Locating the strain along [001] under uniaxial stress at which Nb3Os (Pm-3n) attains a required mean nearest-neighbour distance

This section describes a search for the strain along [001] under uniaxial stress at which the calculated mean nearest-neighbour distance of Nb3Os (Pm-3n) equals 2.6581 Å within 0.0006 Å. All runs used PBE as implemented in VASP. Runs are available at -1, 0, +1 and +2 % and at no other settings.

Starting at 0 %, we obtain 2.6548 Å. The value obtained so far is too low. Since stretching a crystal usually moves its atoms apart, the next run was made at +1 %, which gives 2.6563 Å. The last two values, joined by a straight line, point to about +2.2 %. Since +2 % is the closest available setting, it was used next and gives 2.6580 Å. This meets the target within the tolerance, and the search is therefore complete.